### Finding the strain along [11-20] under uniaxial stress that gives Mg6ZnO7 (R-3m) a target minimum direct gap

We search for the strain along [11-20] under uniaxial stress that brings the minimum direct gap of Mg6ZnO7 (R-3m) to 5.276 eV within 0.007 eV, using HSE06+D4 in the unnamed plane-wave code. A relaxation with r2SCAN precedes these calculations and fixes the structures. Runs are available at -1, 0, +1 and +2 % and at no other setting.

The search begins at 0 %, which gives 5.406 eV. Too high so far. Lacking a direction from a single run, we calculate at -1 % and obtain 5.410 eV. Since the result moves away from the target, we turn to the other side and run at +1 %, which gives 5.341 eV. A straight line through the two latest points meets the target near +2.9 %. At +2 %, the closest available setting, we obtain 5.276 eV. This falls inside the tolerance, and no further run is needed.